This entry searches 12 crystals of three elements for a transverse speed of sound of 2.0 km/s within 0.1 km/s. Each candidate is calculated in turn with PET-OMat-S in UPET. Earlier calculations give the mean nearest-neighbour distance of each candidate, listed below.

\begin{tabular}{lr}
\hline
candidate & mean nearest-neighbour distance (Å) \\
\hline
YScN2 (P4/mmm) & 2.359 \\
ScInCu2 (Heusler) & 2.775 \\
CrMoBi4 (P2) & 2.820 \\
Li2GaNi3 (R-3m) & 2.527 \\
Al2PN (P-4m2) & 2.073 \\
LiCrTe2 (P-3m1) & 2.810 \\
MnCoPt6 (P4/mmm) & 2.749 \\
HgCdTe2 (P-4m2) & 2.875 \\
Ti2CrN3 (Immm) & 2.080 \\
Ni3RhRu (Cm) & 2.533 \\
ZrV4N5 (R-3m) & 2.087 \\
Zr3W2N5 (P-6m2) & 2.222 \\
\hline
\end{tabular}

Among crystals of three elements, a larger mean nearest-neighbour distance has mostly gone with a lower transverse speed of sound in earlier results. The choice of the next candidate relies on this, within crystals of three elements only. Starting with Zr3W2N5, the calculated transverse speed of sound is 4.1 km/s. This is too high, so a crystal with a larger mean nearest-neighbour distance is next: MnCoPt6, with 2.749 Å. It gives 2.0 km/s. This crystal is the one sought, and the search ends after two runs.